At which biaxial strain in the (001) plane does SrTi2PbO6 (P4/mmm) have a density of 6.74 g/cm³? We accept a deviation of 0.02 g/cm³. The calculations use MACE-MPA-0+D3(BJ) in MACE 0.3.16. You can run the calculation at -2, -1, 0, +1 and +2 %, but at no other setting.

At +1 %, the first run gives 6.56 g/cm³. So far the result is too low. We use a known fact here: stretching a crystal usually lowers its density. This points to -1 %, which gives 6.73 g/cm³. This is close enough to 6.74 g/cm³. We stop after two runs.